The question is which biaxial strain in the (001) plane brings the volume per atom of Ta (bcc) to 18.12 Å³, within 0.01 Å³. Calculations with r2SCAN in the unnamed plane-wave code answer it. The available settings are -0.5, 0, +0.5 and +1 %. No others can be run.

The first run, at 0 %, gives 18.04 Å³.

So far the result is too low. Since stretching a crystal usually gives it more volume, the next setting is +1 %. It gave 18.20 Å³.

A straight line through the last two runs reaches the target near +0.50 %. The nearest available setting is +0.5 %. It gives 18.12 Å³.

This is close enough to 18.12 Å³. The search is complete.